Which of 12 crystals of space group Aea2 has a lattice parameter a of 5.74 Å, within 0.04 Å? Calculations with PBE+U in VASP 6.6.1, one candidate at a time, can find out. Each candidate comes with a known mean atomic mass, shown in the following table.

| candidate | mean atomic mass (u) |
|---|---|
| Cr2MoO6 | 33 |
| BaLaCoO4 | 57 |
| Li5MnO4 | 15 |
| Sr3VCoO7 | 40 |
| SrNb2Fe2O9 | 38 |
| Sr3NbCoO7 | 44 |
| Ba3TaMnO7 | 63 |
| FeCu5O4 | 44 |
| Sr3TaCoO7 | 51 |
| SrTa2Cr2O9 | 50 |
| EuTa2Bi2O9 | 77 |
| CaNb2Cr2O9 | 34 |

A useful pattern holds for crystals of space group Aea2 in earlier results: a higher mean atomic mass mostly comes with a larger lattice parameter a. A calculation for Sr3TaCoO7 opens the search and yields 5.59 Å. Since the value is below the target, BaLaCoO4 follows, its mean atomic mass of 57 u being higher. It returns 5.50 Å. With BaLaCoO4, the value drifts away from the target despite the rule of thumb. So mean atomic mass is only part of the picture, and the search carries on. Since the value is below the target, Ba3TaMnO7 follows, its mean atomic mass of 63 u being higher. It returns 5.74 Å. This is the crystal the search was looking for, found after three runs.